Selecting a crystal from crystals of space group P2_1/c by its minimum direct gap

The minimum direct gap of 14 crystals of space group P2_1/c is to be calculated with PBE in GPAW, one candidate at a time, until one meets 0.69 eV within 0.10 eV. The candidates and their formation energies, known from earlier calculations, are listed below.

```
candidate,formation energy (eV/atom)
PbPSe3,-0.325
Na2ZnO2,-1.363
Na2ZnTe2,-0.736
LaTaO4,-3.217
MgBeS4,-0.648
CuP2,-0.139
CdGeN2,0.135
YTaO4,-3.199
TiO2,-2.965
HfSiO4,-2.857
ZnP2,-0.270
MgBeTe4,-0.273
LuTaO4,-3.174
CaMgTe4,-0.790
```

The choice of candidates was guided by earlier results for crystals of space group P2_1/c, in which a higher formation energy mostly came with a smaller minimum direct gap.

The first calculation, for PbPSe3, yields 1.82 eV. With the result too high, the search moves to CdGeN2, whose formation energy of 0.135 eV/atom is higher, and obtains 0.75 eV. Its value matches the target of 0.69 eV within the tolerance, so this crystal is the one the search was looking for.